The question here is which biaxial strain in the (0001) plane brings the mean nearest-neighbour distance of Ge2SnN4 (R3m) to 2.0306 Å within 0.0010 Å, and we address it with PBE in Quantum ESPRESSO 7.5. Because the runs could be performed only at 0, +0.8, +1.6 and +2.4 %, the search for the wanted value is restricted to these settings.

The first run, at +1.6 %, gives 2.0207 Å. The value so far was too low. Because stretching a crystal usually moves its atoms apart, the next run used +2.4 %, which gave 2.0300 Å. That is close enough to the target of 2.0306 Å, and the search is complete after two runs.